The task is to find, among 12 crystals that contain niobium, one whose density of states near the Fermi level is 0.456 states/eV per atom, within 0.010 states/eV per atom. Candidates are calculated one after another with PBE in CP2K.

Earlier calculations give the following values of mean nearest-neighbour distance for the candidates:

| candidate | structure | mean nearest-neighbour distance (Å) |
|---|---|---|
| TaNbV3Mn | R3m | 2.606 |
| TiNbCN | P4/mmm | 2.182 |
| ZrNbO4 | P-4m2 | 2.061 |
| ZrNbN2 | P4/mmm | 2.253 |
| NbIr | P4/mmm | 2.815 |
| NbMoSi | P3m1 | 2.532 |
| ZrHfTaNb2N5 | Imm2 | 2.204 |
| Ta2NbCN2 | Amm2 | 2.112 |
| NbMoN2 | P-6m2 | 2.203 |
| Hf2Nb2WN5 | Immm | 2.210 |
| Nb2S5 | P2/m | 2.393 |
| NbV3Si3Ge | Pm | 2.550 |

For crystals that contain niobium, earlier results show that the density of states near the Fermi level is mostly higher where the mean nearest-neighbour distance is larger. We let this guide the search. First up is Ta2NbCN2, which gives 0.232 states/eV per atom. Because the result is too low, Nb2S5 is calculated next. Its mean nearest-neighbour distance of 2.393 Å is larger, and it yields 0.602 states/eV per atom. The linear estimate from the last two results points to a mean nearest-neighbour distance near 2.282 Å. The nearest remaining crystal is ZrNbN2 (2.253 Å), which gives 0.450 states/eV per atom. That matches the target within the tolerance. This crystal is the one we were looking for.